The task: find the biaxial strain in the (10-10) plane at which In4Se3S3 (R32) has a maximum zone-centre phonon frequency without LO shift of 308 cm⁻¹, within 1 cm⁻¹. We calculate with PET-MAD-S 1.6 in UPET 0.3.1. Runs are available at -3.6, -2.4, -1.2 and 0 % and at no other setting, so the answer must be one of these.

At 0 %, our first run yields 292 cm⁻¹.

Our first choice is the setting at one end of the range, and the result is too low. Only one side is left to search. We continue with −1.2 %, which gives 299 cm⁻¹.

We fit a straight line to the last two runs and read off about −2.7 %. The run at −2.4 %, nearest to that, gives 308 cm⁻¹.

The result matches 308 cm⁻¹ within the tolerance, which ends the search.